# Finding the pressure that gives Ba3ZrTi2O9 (Pmm2) a target lattice parameter a

We want to find the pressure at which Ba3ZrTi2O9 (Pmm2) has a lattice parameter a of 3.99 Å, to within 0.01 Å, using PBEsol in VASP. Because runs can only be done at 0, 2.5, 5 and 10 GPa, the question has to be settled at one of these settings.

A first run at 0 GPa comes out at 4.05 Å. Our current value is too high. Physics points the way here: pressure usually shortens the lattice parameters. Following that, we moved to 2.5 GPa and obtained 4.04 Å. The change was in the right direction but not large enough, so the next run at 10 GPa goes further and gives 3.99 Å. The result is within the tolerance, which completes the search after three runs.

Below, each run mentioned in the text appears once, in the same order as it was made.

| pressure (GPa) | a (Å) |
|---|---|
| 0 | 4.05 |
| 2.5 | 4.04 |
| 10 | 3.99 |